At which biaxial strain in the (001) plane does the mean nearest-neighbour distance of Ta4Nb2N3 (Cm) reach 2.1651 Å, to within 0.0010 Å? Calculations with r2SCAN in VASP answer the question. The available runs cover -1, 0, +1 and +2 % and nothing in between.

Starting from 0 %, the calculation gives 2.1499 Å. So far the result is too low, and stretching a crystal usually moves its atoms apart. That points the search toward +2 %, where the value becomes 2.1654 Å.

This result falls inside the tolerance, and the search stops here. By interpolation between the runs, the setting for exactly 2.1651 Å is roughly +1.96 %.